At which share of Li replaced by Na does the refractive index of LiCl (rock salt) reach 1.724, within 0.007? Calculations with BLYP in VASP 6.6.1 are used to answer this question. Relaxation of the crystal structures preceded these calculations and was carried out with PBEsol. Within this study, a crystal can be computed at 0, 25, 50, 75 and 100 % only.

The first run, at 25 %, gives 1.671.

The result is too low. To learn which way the value moves, a second calculation is made at 50 %, which returns 1.634.

The last step went the wrong way, so the next run is at 0 %, on the other side. It gives 1.721.

This meets the target within the tolerance, and three runs were needed in all.

The table below lists every run described above, in the order in which the runs were carried out.

| share replaced (%) | long-wavelength refractive index |
|---|---|
| 25 | 1.671 |
| 50 | 1.634 |
| 0 | 1.721 |